## Screening crystals that contain tin for a chosen formation energy

The task: find which of 13 crystals that contain tin reaches a formation energy of −1.752 eV/atom, within 0.100 eV/atom, calculating one candidate at a time with revPBE in SIESTA 5.4.2. The volume per atom of the candidates, taken from earlier calculations, is listed below.

```
candidate    structure  volume per atom (Å³)
Mg8Ge3Sn         Pm-3m                23.853
Ca2ZrSnO6       P4/mmm                14.175
Si3SnO8            R3m                20.285
GeSnSb4Te8        P2/m                32.213
Ni3CuAu2Sn6      P-3m1                19.912
Sr2HfSnN4         C2/m                15.140
MgSnP2            P3m1                26.671
Sn3TeSeS          Imm2                29.902
SiSn          wurtzite                28.740
La2BeSnO6          R-3                12.345
SnSiO4            Cmmm                10.536
SiSn         rock salt                23.356
MgSnAs2           P3m1                29.993
```

For crystals that contain tin, earlier results link a larger volume per atom to a higher formation energy in most cases, which guides the choice of candidate.

The search starts with Ni3CuAu2Sn6: −0.055 eV/atom. This is above the target. A candidate with a smaller volume per atom should help, and SnSiO4 has one, at 10.536 Å³. Its result is −1.706 eV/atom. Being close enough to −1.752 eV/atom, this crystal ends the search.